## The transverse speed of sound of crystals that contain lithium and how to select by it

The task is to pick from 10 crystals that contain lithium the one whose transverse speed of sound comes within 0.1 km/s of 3.4 km/s. Calculations with MACE-MPA-0 in MACE are run for one candidate at a time. The mean atomic mass is already known for every candidate and is listed in the table below.

| candidate | structure | mean atomic mass (u) |
|---|---|---|
| LiMgGa2 | P2/m | 43 |
| LiSnNO | Pca2_1 | 39 |
| LiPt | CsCl type | 101 |
| LiCuAg6O4 | I222 | 65 |
| Li6BiSbO8 | P2 | 31 |
| Li3InMo2As2O14 | P-1 | 32 |
| LiInTeSe | P3m1 | 82 |
| LiGaSeS | P3m1 | 47 |
| Li8RhO6 | P6_3cm | 17 |
| Li2LaIn | Heusler | 67 |

Earlier results for crystals that contain lithium show that mean atomic mass and transverse speed of sound mostly move in opposite directions, so that a higher mean atomic mass tends to go with a smaller value of transverse speed of sound. We use this to guide the choice among the candidates.

The first candidate is LiInTeSe, and its transverse speed of sound comes out as 1.5 km/s. The value lies below the target, so the next candidate should have a lower mean atomic mass. We take Li8RhO6, with 17 u, and obtain 3.4 km/s. With this result the search ends, since the crystal matches the target of 3.4 km/s.